### Finding the biaxial strain in the (001) plane that gives Ga2InBAs4 (Pm) a chosen mean nearest-neighbour distance

For Ga2InBAs4 (Pm), we look for the biaxial strain in the (001) plane that gives a mean nearest-neighbour distance of 2.315 Å within 0.002 Å. The mean nearest-neighbour distance is calculated with r2SCAN, using GPAW. Runs can be done at 0, +1.2, +2.4 and +3.6 %, and at no other setting.

Starting at +3.6 %, the calculation gives 2.339 Å. At this point the result is too high. It is known that stretching a crystal usually moves its atoms apart. Applying this, the next setting is +2.4 %, and the run gives 2.327 Å.

The linear estimate from the last two runs is about +1.2 %. At +1.2 %, the nearest available setting, the result is 2.314 Å. This is within the tolerance, so the search ends.